**Finding the biaxial strain in the (001) plane that gives LaZr3Si4 (Pm) the right volume per atom**

The question is which biaxial strain in the (001) plane gives LaZr3Si4 (Pm) a volume per atom of 19.211 Å³, within a tolerance of 0.020 Å³. Each step is a calculation with PBE, carried out in VASP 6.6.1. Runs are available at -2.25, -1.5, -0.75 and 0 % and at no other settings.

Starting at -1.5 %, the calculation returns 19.351 Å³.

It is known that stretching a crystal usually gives it more volume. Since the value found so far is too high, the search shifts accordingly to -2.25 %, where the result is 19.206 Å³.

This result is close enough to the target of 19.211 Å³, and the search stops.